**Finding the biaxial strain in the (0001) plane that gives MgBr2 (CdI2 type) a chosen mean nearest-neighbour distance**

For MgBr2 (CdI2 type), the mean nearest-neighbour distance is to reach 2.679 Å, within 0.001 Å. The biaxial strain in the (0001) plane needed for this is found with PBE+D3(BJ) calculations in GPAW 26.7.0. The available runs are limited to -1, -0.5, 0, +0.5 and +1 %.

A first run is made at +0.5 %. The result is 2.677 Å. The result so far is too low. Since stretching a crystal usually moves its atoms apart, the next setting is +1 %. It gives 2.682 Å. The search ends without a match. +0.5 % and +1 % are adjacent settings, and their results bracket 2.679 Å. Neither is close enough. +0.5 % comes closest, at 2.677 Å. Between the two, a straight line crosses 2.679 Å at about +0.70 %.